This section determines, by PBEsol calculations in Quantum ESPRESSO, the strain along [100] under uniaxial stress for which the volume per atom of Sc3Al2N5 (C2/m) is 10.17 Å³, within 0.01 Å³. Calculations can be carried out only at the following settings: -0.75, 0, +0.75 and +1.5 %.

A first calculation at 0 % gives a value of 10.08 Å³. At this stage the result was too low. It is known that stretching a crystal usually gives it more volume. Accordingly, the search moved to +0.75 %, where the calculated value was 10.13 Å³. The straight line through the two most recent points crosses the target at about +1.35 %. A run at +1.5 %, the nearest available setting, gives 10.18 Å³. As this is within the tolerance of the target value, no further runs were made. The search required three runs.